Finding a target Young's modulus within crystals of space group P4/mmm

Which of 11 crystals of space group P4/mmm has a Young's modulus of 394.3 GPa, within 6.0 GPa? Candidates are calculated one by one with PET-OMAD-S in UPET. For each candidate, earlier calculations have already given the volume per atom:

| candidate | volume per atom (Å³) |
|---|---|
| Ca6BiPCl6 | 27.6 |
| ScAlIn2 | 20.3 |
| Ba2CaBiN | 29.9 |
| Ta5W4Mo | 16.5 |
| Li2Mg3As2Se | 18.5 |
| Ti2BeRu | 13.5 |
| RbKH2 | 24.2 |
| Na2Li4HgPb | 20.4 |
| Al5Ag3 | 16.2 |
| ZrHfCN | 12.0 |
| YMg2SbC | 19.3 |

Among crystals of space group P4/mmm, those with a larger volume per atom mostly have a lower Young's modulus, according to earlier results. The choice follows that.

1. The first candidate is Li2Mg3As2Se. Its Young's modulus comes out as 63.9 GPa.
2. The last result is below the target, so the search moves to a smaller volume per atom. ZrHfCN, with 12.0 Å³, gives 393.7 GPa.

Done in two runs: this crystal is the one that was looked for.